A crystal with a given minimum direct gap among crystals that contain zirconium

Which of 13 crystals that contain zirconium has a minimum direct gap of 4.67 eV, within 0.10 eV? The minimum direct gap is calculated one candidate at a time with r2SCAN+rVV10 in VASP. The volume per atom of each candidate is known from earlier calculations:

```
candidate          structure  volume per atom (Å³)
ZrO2                  P2_1/c                 11.70
Zr2SN2                 P-3m1                 14.51
Zr3Ge3N8                  R3                 12.64
BaZrO3      cubic perovskite                 14.86
ZrS2               CdI2 type                 22.82
ZrO2                  Pca2_1                 11.33
ZrO2                P4_2/nmc                 11.21
BaSrZr2O6               Imm2                 14.31
Zr3HfS8                P-4m2                 20.48
SrCaZr2O6             P4/mmm                 14.02
Zr2TiPb3O9              Cmmm                 13.58
ZrTiPb2O6             P4/mmm                 13.27
Zr2Sn2SeS7              P3m1                 23.40
```

Earlier results for crystals that contain zirconium show that those with a larger volume per atom mostly have a smaller minimum direct gap. This guides the choice.

A first calculation on Zr3Ge3N8 gives 2.70 eV.

The value is below the target, so we pick a smaller volume per atom. ZrO2 (Pca2_1) has 11.33 Å³ and gives 4.48 eV.

Too low. Next is ZrO2 (P4_2/nmc), whose volume per atom is smaller at 11.21 Å³. The result is 4.67 eV.

This meets the target of 4.67 eV. The search ends here.